The question here is which biaxial strain in the (001) plane gives Mg2ZnO3 (C2/m) a mean nearest-neighbour distance of 2.1027 Å, within 0.0040 Å. I calculated it with SevenNet-0 in SevenNet. I have -3, -2, -1 and 0 % to choose from when setting up runs, and nothing in between.

I began with 0 % and got 2.1203 Å. The result so far is too high. Since stretching a crystal usually moves its atoms apart, I moved to -2 %, which gives 2.0922 Å.

The linear estimate from the last two points is about -1.3 %. I ran the closest available setting, -1 %, and got 2.1108 Å. The two neighbouring settings -2 % and -1 % enclose the target of 2.1027 Å, but both results miss it by more than the tolerance. The best I have is -1 %, which gives 2.1108 Å. By linear interpolation, the target would sit at about -1.4 %.